## Identification of a crystal with a target formation energy among crystals of space group R3m that contain carbon

Which of 11 crystals of space group R3m that contain carbon has a formation energy of 0.2018 eV/atom, within 0.0500 eV/atom, was determined by calculating the formation energy of the candidates one by one with r2SCAN in the unnamed plane-wave code. The following table lists the candidates together with their mean nearest-neighbour distance, taken from earlier calculations.

\begin{tabular}{lr}
\hline
candidate & mean nearest-neighbour distance (Å) \\
\hline
Ti7VC4 & 2.061 \\
TaNbCN & 2.187 \\
WSiC2 & 1.930 \\
TiWMoC2 & 2.116 \\
HfAlCN & 2.177 \\
Si4PbC5 & 1.904 \\
Ti7TaC4 & 2.101 \\
NbVCS & 2.229 \\
MoGeC2 & 1.991 \\
Ti7NbC4 & 2.104 \\
TiWCO & 2.091 \\
\hline
\end{tabular}

For crystals of space group R3m that contain carbon, earlier results indicate that the formation energy is mostly lower when the mean nearest-neighbour distance is larger. This relation was applied in selecting the candidates. Initially, NbVCS was calculated, and its formation energy was found to be −0.8621 eV/atom. As the value was too low, Ti7VC4 was taken next because of its smaller mean nearest-neighbour distance of 2.061 Å. A value of −0.7520 eV/atom was obtained. A crystal with a smaller mean nearest-neighbour distance was required, since the result was too low. For WSiC2, with 1.930 Å, the calculation yielded 0.2448 eV/atom. This crystal matches the target of 0.2018 eV/atom within the tolerance and was accordingly taken as the result of the search.